### Finding a crystal with a chosen gap between filled and empty levels among point defects in crystals that contain silicon

Which of 11 point defects in crystals that contain silicon had a gap between filled and empty levels of 2.02 eV, within 0.04 eV? To find out, we calculated the gap between filled and empty levels of one candidate at a time, using r2SCAN in the unnamed code.

The change in volume per atom of each candidate was already known from earlier calculations. We listed these values in the table below.

\begin{tabular}{lrrr}
\hline
candidate & crystal structure & defect & change in volume (\%) \\
\hline
Y2Si2O7 & P2\_1/m & Bi-doped, cell of 44 atoms & 1.9 \\
Ca3SiO & Imma & 8.33\% S & 2.9 \\
SiGe & zinc blende & Na-doped, cell of 54 atoms & 0.9 \\
CaSiO3 & cubic perovskite & H-doped, cell of 40 atoms & 1.3 \\
Si2Sn & Cm & Sb-doped, cell of 36 atoms & 0.0 \\
ZnCu2SiS4 & Pmn2\_1 & In-doped, cell of 32 atoms & 2.7 \\
SiGe6 & R-3m & P-doped, cell of 42 atoms & 0.1 \\
SiC & wurtzite & Ge-doped, cell of 36 atoms & 4.6 \\
BaSi2 & P4\_332 & In-doped, cell of 24 atoms & 2.5 \\
ZnCu2SiSe4 & Pmn2\_1 & Ge-doped, cell of 32 atoms & 0.8 \\
ThSiO4 & I4\_1/amd & La-doped, cell of 48 atoms & 0.6 \\
\hline
\end{tabular}

Among point defects in crystals that contain silicon, a larger change in volume per atom had mostly gone together with a larger gap between filled and empty levels in earlier results. This pattern helped us decide which candidate to try.

1. As the first candidate we took La-doped ThSiO4. The result was 0.00 eV.
2. Since the value was too low, the next candidate needed a larger change in volume per atom. We took Ge-doped SiC (4.6 %), which gave 2.01 eV.

This crystal met the target of 2.02 eV within the tolerance, so we stopped.